Search among arsenic-doped crystals for a crystal with the wanted change in volume per atom

Runs with HSE06 in the unnamed plane-wave code are made on 16 arsenic-doped crystals, one candidate at a time, to find one with a change in volume per atom of 3.37 % to within 0.30 %. For each candidate, the distance to the site's neighbours from previous calculations is listed below.

```
candidate    crystal structure                      defect  mean distance to neighbours (Å)
GaSb               zinc blende  As-doped, cell of 32 atoms                           2.7869
MgCu2O3                   Pmmn  As-doped, cell of 48 atoms                           2.3646
InGaZnO4                   R3m  As-doped, cell of 28 atoms                           2.2549
MoN                     P6_3mc  As-doped, cell of 48 atoms                           2.2218
Mg2PN3                  Cmc2_1  As-doped, cell of 36 atoms                           2.1595
Mg3Nb6O11                P-3m1  As-doped, cell of 40 atoms                           2.4942
ZnAlNO                  Pca2_1  As-doped, cell of 32 atoms                           2.2939
TiFe4Si3                P4/mmm  As-doped, cell of 32 atoms                           2.3799
In4CuAg3Te8                P-4  As-doped, cell of 32 atoms                           2.5568
Ti2CuSb3                 P-4m2  As-doped, cell of 24 atoms                           2.7307
Al6Ge5                    R-3c  As-doped, cell of 66 atoms                           2.6527
BiSeO                   I4/mmm  As-doped, cell of 30 atoms                           2.3131
CuBC4N4                  P-43m  As-doped, cell of 40 atoms                           1.6350
Zr3Ti3SiGe2              P-62m  As-doped, cell of 54 atoms                           2.8001
MgSiO3                    Pnma  As-doped, cell of 40 atoms                           2.2936
BeCu2GeSe4               I-42m  As-doped, cell of 32 atoms                           2.3437
```

Earlier results for arsenic-doped crystals show that those with a larger distance to the site's neighbours mostly have a smaller change in volume per atom, which guides the choice here. A first run on As-doped MgSiO3 returns a change in volume per atom of 6.40 %. As the result is above the target, the next candidate should have a larger distance to the site's neighbours. As-doped Al6Ge5, at 2.6527 Å, comes out at −0.01 %. The last two results, joined by a straight line, point to a distance to the site's neighbours of about 2.4633 Å. Running As-doped Mg3Nb6O11 (2.4942 Å), the nearest remaining, gives 3.51 %. That matches the target of 3.37 %. Search closed after three runs.